Among 12 crystals of space group P-6m2, I looked for one with an elastic constant C13 of 102 GPa to within 7 GPa, running PBEsol in the unnamed code on one candidate after the other. The volume per atom of each candidate is already known from earlier calculations:

```json
[
  {"candidate": "Y2GaInO6", "volume per atom (Å³)": 13.16},
  {"candidate": "Na2LiCuTe2", "volume per atom (Å³)": 23.63},
  {"candidate": "InCu6Sn", "volume per atom (Å³)": 13.73},
  {"candidate": "CrMoCN", "volume per atom (Å³)": 8.98},
  {"candidate": "In2Ni3Sn", "volume per atom (Å³)": 16.76},
  {"candidate": "CaLiGa", "volume per atom (Å³)": 22.46},
  {"candidate": "NbAlMoC", "volume per atom (Å³)": 13.68},
  {"candidate": "Zr3MoN4", "volume per atom (Å³)": 11.23},
  {"candidate": "ZrHfNb2N4", "volume per atom (Å³)": 10.98},
  {"candidate": "Mg4As2Te", "volume per atom (Å³)": 29.38},
  {"candidate": "ZrTaCu2", "volume per atom (Å³)": 15.80},
  {"candidate": "Nb6AlSiC4", "volume per atom (Å³)": 12.97}
]
```

In earlier results for crystals of space group P-6m2, the volume per atom and the elastic constant C13 mostly move in opposite directions. A larger volume per atom therefore points to a lower elastic constant C13, and that guides the choice.

The search begins with Y2GaInO6, which gives 127 GPa.

The last result lies above the target. Going to a larger volume per atom, the choice is ZrTaCu2 with 15.80 Å³, giving 93 GPa.

A straight line through the last two results puts the target at a volume per atom of about 15.10 Å³. Of the remaining candidates, InCu6Sn comes closest with 13.73 Å³, and it gives 100 GPa.

That result is within the tolerance of the target, so this is the crystal the search was after.